**Screening crystals that contain barium by shear modulus**

We have 12 crystals that contain barium. We want one with a shear modulus of 92.13 GPa, give or take 3.00 GPa. Each candidate is calculated in turn with MACE-MPA-0 in MACE 0.3.16.

Previous calculations already give one property for each candidate. That property is the formation energy. The table shows it.

```
candidate,formation energy (eV/atom)
Ba2Sc4ZrHfO12 (Pm),-3.407
BaSrGe2O6 (P4/mmm),-2.274
Ba3LaTaAl3O12 (Amm2),-3.069
Ba2PbAs2 (Cmc2_1),-0.827
BaSrAl8 (C2/m),-0.235
BaTiSnPbO6 (Imm2),-2.374
BaNa2S2 (P-3m1),-1.475
Ba2SiGeO6 (P2_1),-2.779
BaSr2Ca15 (C2/m),0.014
BaCaSn2O6 (P4/mmm),-2.281
BaZrAl4Si4 (P2/m),-0.202
BaSrHf2O6 (Cmmm),-3.524
```

Earlier results on crystals that contain barium help here. Where the formation energy is higher, the shear modulus is mostly lower. The next candidate is chosen on this basis.

First candidate: BaSrAl8, with a shear modulus of 28.15 GPa. The result is too low. BaTiSnPbO6 has a lower formation energy, namely −2.374 eV/atom. It comes out at 34.22 GPa. We are below the target. We pick a crystal with a lower formation energy. That is BaSrHf2O6, with −3.524 eV/atom, and it gives 94.03 GPa. That crystal meets the target of 92.13 GPa. The search ends after three runs.